# Crystals of space group P4/nmm screened for a target maximum zone-centre phonon frequency without LO shift

The aim is to identify, among 10 crystals of space group P4/nmm, one whose maximum zone-centre phonon frequency without LO shift equals 188.83 cm⁻¹ within 10.00 cm⁻¹. Each candidate is calculated separately in UPET using PET-OMat-S. Previous calculations give the following values of the bulk modulus for the candidates.

```
candidate	bulk modulus (GPa)
HfCoNiSi2	180
ZrCuPb2	77
NaCuSe	41
NiAg2Sn	90
NbSiP	173
NaSrP	23
TiCuW	177
TiVSi	149
NaAuSe	37
NaAgSe	35
```

The search is guided by earlier results for crystals of space group P4/nmm: in these, a higher bulk modulus is mostly accompanied by a higher maximum zone-centre phonon frequency without LO shift.

Calculated first, TiCuW gives a maximum zone-centre phonon frequency without LO shift of 279.55 cm⁻¹.

Too high, so TiVSi is tried next, with a lower bulk modulus of 149 GPa. Its result is 406.72 cm⁻¹.

For TiVSi the value moved in the wrong direction. This indicates that the bulk modulus does not fully determine the result, and the search goes on. With the value too high, NaCuSe is chosen next for its lower bulk modulus of 41 GPa. The calculation returns 176.49 cm⁻¹.

This lies below the target. With its higher bulk modulus of 77 GPa, ZrCuPb2 is calculated next and gives 156.27 cm⁻¹.

The result for ZrCuPb2 runs against the expected trend, moving away from the target. The bulk modulus therefore offers only partial guidance, and the search continues. With the value too low, NiAg2Sn is chosen next for its higher bulk modulus of 90 GPa. The calculation returns 186.31 cm⁻¹.

The deviation from the target is within the tolerance, which identifies this crystal as the one sought.